A crystal with a given ionisation energy among films that contain silicon

The aim is to find, among 12 films that contain silicon, one with an ionisation energy of 4.56 eV ± 0.10 eV. Candidates are calculated one by one with PW91 in SIESTA 5.4.2. Structures were taken from an earlier relaxation with PBE.

The band gap of each candidate is known from earlier calculations:

```
candidate        crystal structure             film  band gap (eV)
BaLi2Si(100)                  Pmmn            9.3 Å           0.42
Si5Ge(11-20)                  P3m1  5.9 Å, H-capped           1.54
Si2PbC3(100)                  Imm2            9.8 Å           0.15
Ba6SiGeI4(010)                Fdd2            7.1 Å           0.80
ZnSiN2(11-20)                  R3m            9.3 Å           1.22
Si4GeSn(010)                  Imm2  8.1 Å, H-capped           0.92
Si2GeC(11-20)                  R3m            3.6 Å           0.84
SiGe(110)              zinc blende  6.0 Å, H-capped           1.64
SiGe2(100)                  Pmn2_1  4.0 Å, H-capped           2.15
Si3Ge4Sn2C(010)                 Cm            3.9 Å           0.68
SiC3(11-20)                    R3m            4.3 Å           0.48
Lu2Si2O7(110)                 C2/m            5.3 Å           3.60
```

For films that contain silicon, a larger band gap mostly goes with a higher ionisation energy. The choice of candidate follows this. We start with Si2GeC(11-20), which gives 4.88 eV. Too high. Next is Si3Ge4Sn2C(010), whose band gap is smaller at 0.68 eV. The result is 4.85 eV. The value is above the target, so we pick a smaller band gap. BaLi2Si(100) has 0.42 eV and gives 2.42 eV. Too low. Next is SiC3(11-20), whose band gap is larger at 0.48 eV. The result is 4.57 eV. This crystal matches the target. No further candidates are needed.